The task is to find, among 13 crystals of space group Pmmm, one whose formation energy is -1.04 eV/atom, within 0.07 eV/atom. Candidates are calculated one after another with MACE-MPA-0 in MACE. For each candidate, the mean nearest-neighbour distance from earlier calculations is listed here.

| candidate | mean nearest-neighbour distance (Å) |
|---|---|
| AlCu2Au | 2.60 |
| CsNaCd8P6 | 2.81 |
| CoCu2Pt | 2.55 |
| Fe3CoNi8 | 2.50 |
| Al7Cu | 2.75 |
| TiSi2SnO8 | 1.86 |
| ZrVSi2 | 2.67 |
| MnFeNi5Pt | 2.51 |
| CsNaCd8Bi6 | 3.13 |
| Y3ScIn2N6 | 2.38 |
| Hf3TiN4 | 2.22 |
| TiTaSiGe | 2.60 |
| MnNi2Pt | 2.58 |

Among crystals of space group Pmmm, a larger mean nearest-neighbour distance has mostly gone with a higher formation energy in earlier results, and this guides which candidate we try. First up is CsNaCd8Bi6, which gives -0.09 eV/atom. That result is too high, so a crystal with a smaller mean nearest-neighbour distance comes next: CsNaCd8P6, whose mean nearest-neighbour distance is 2.81 Å. It gives -0.13 eV/atom. The value is above the target. A smaller mean nearest-neighbour distance is therefore sought, and Fe3CoNi8 (2.50 Å) is calculated next, giving -0.08 eV/atom. The rule of thumb fails for Fe3CoNi8, whose result moved away from the target. The mean nearest-neighbour distance alone does not settle it, so we keep going. Since the value is too high, the next choice is Hf3TiN4, with a smaller mean nearest-neighbour distance of 2.22 Å. Its result is -1.80 eV/atom. Drawing a straight line through the two latest results gives a mean nearest-neighbour distance of about 2.34 Å. We take Y3ScIn2N6, at 2.38 Å the closest of those left, and get -1.06 eV/atom. This is the crystal we were looking for, so the search ends here.